## Search for the pressure that gives NbInS4 (Cmmm) the wanted density

Calculations with PBE (VASP) were used to establish which pressure brings the density of NbInS4 (Cmmm) to 4.369 g/cm³, with a tolerance of 0.020 g/cm³. Only the settings 0, 2, 4, 6 and 8 GPa were accessible in the calculations.

Starting at 0 GPa, the calculation yields 4.033 g/cm³. So far the result is too low, and pressure raises the density. The search therefore moves to 2 GPa, where the value is 4.170 g/cm³. From a straight line through the two most recent results, the target should be met at roughly 4.9 GPa. At 4 GPa, the nearest available setting, the result is 4.279 g/cm³. A linear estimate from the last two points puts the target near 5.7 GPa, so the next run is at 6 GPa, the closest available setting. It yields 4.375 g/cm³. Thus 6 GPa is the setting sought, with 4.375 g/cm³, reached in four runs.